# MoB2 (P6/mmm): setting the density by adjusting the pressure

To find the pressure at which MoB2 (P6/mmm) has a density of 7.51 g/cm³ (within 0.02 g/cm³), I did a series of PBE runs with Quantum ESPRESSO. We can run at 0, 5, 10, 15 and 20 GPa, but not at anything in between or beyond those.

Starting at 20 GPa, I obtained 7.85 g/cm³. Because pressure raises the density, a value that is too high tells you which side of the range to search. I therefore went to 15 GPa and got 7.75 g/cm³. Going by a straight line through the two most recent runs, the target should lie near 3.0 GPa. I used the nearest available setting, 5 GPa, which gave 7.52 g/cm³. That falls within the tolerance, so no further runs were needed.

The table below gathers all of those runs, in the order they were made.

\begin{tabular}{lr}
\hline
pressure (GPa) & density (g/cm³) \\
\hline
20 & 7.85 \\
15 & 7.75 \\
5 & 7.52 \\
\hline
\end{tabular}